From a set of 9 crystals of space group Pm that contain silver, a crystal with a density of states near the Fermi level of 0.60 states/eV per atom, allowing a deviation of 0.01 states/eV per atom, is to be found. Each candidate is calculated individually in GPAW at the LDA level. These calculations were performed on structures that had already been relaxed at the PBEsol level.

The following table gives the known mean atomic mass of every candidate.

| candidate | mean atomic mass (u) |
|---|---|
| CoCu4Ag | 70.16 |
| CuAg5Sb2 | 105.80 |
| Cu4AgPt | 92.86 |
| Cu4AgIr | 92.38 |
| CuAg5Bi2 | 127.61 |
| In2CuAg5 | 104.07 |
| NiCu4Ag | 70.12 |
| Ni3Ag3Sn2 | 92.14 |
| CuAg4AuSn4 | 116.68 |

In earlier results for crystals of space group Pm that contain silver, the density of states near the Fermi level is mostly lower when the mean atomic mass is higher. The selection of candidates is based on this.

The search starts with CuAg4AuSn4, which gives 0.32 states/eV per atom. A lower mean atomic mass is sought in the next candidate because the last result lies below the target. This leads to CoCu4Ag, with 70.16 u, which gives 0.60 states/eV per atom. With this result inside the tolerance, the crystal is identified as the one sought, after two runs.